The task is to find a crystal with an ionisation energy of 4.92 eV, within 0.05 eV, among 10 films that contain gallium. Calculations run one by one with PBE in CP2K. Before these calculations, the geometries were relaxed with r2SCAN. The band gap of each candidate is known from earlier calculations. The table below lists them.

```
candidate          crystal structure    film  band gap (eV)
GaCuS2(110)                    I-42d   7.5 Å           1.46
Ga2InAs3(010)                 Cmc2_1   7.1 Å           1.09
GaIn2Sb2As(11-20)               P3m1   4.4 Å           1.21
Sc2GaN3(100)                  Cmc2_1  16.1 Å           1.17
GaIn4P5(11-20)                   R3m   4.1 Å           1.90
LuGaO3(11-20)                    R3c   5.4 Å           2.70
AgGaS2(110)                    I-42d   8.2 Å           1.79
Ga4SbAsP2(11-20)                 R3m   6.1 Å           0.28
Al3Ga3Sb2As4(010)                 Cm  18.8 Å           0.60
AlGa2As3(100)                   Imm2   4.0 Å           1.75
```

For films that contain gallium, earlier results link band gap and ionisation energy. A larger band gap mostly means a higher ionisation energy. The next candidate is chosen on that basis.

The search starts with LuGaO3(11-20), which gives 6.33 eV. The value is too high, so the search moves to a smaller band gap. AlGa2As3(100) has 1.75 eV, and its result is 5.41 eV. Linear estimate from the last two results: band gap of about 1.24 eV. Nearest remaining candidate: GaIn2Sb2As(11-20), 1.21 eV. Result: 4.91 eV. This crystal fits. The search is complete after three runs.